AlRh (CsCl type): adjusting pressure to reach a set volume per atom

We looked for the pressure at which AlRh (CsCl type) has a volume per atom of 12.77 Å³, to within 0.04 Å³, using r2SCAN in GPAW. Runs were only possible at 0, 5, 10 and 15 GPa.

We started at 0 GPa, which gave 13.35 Å³. Because pressure lowers the volume per atom and the last result was too high, the next setting followed directly: 5 GPa. Its run gave 13.06 Å³. The last two runs, joined by a straight line, pointed to about 10.0 GPa. The next run was at 10 GPa, the nearest available setting, and gave 12.79 Å³. This was within the tolerance, so the search ended after three runs.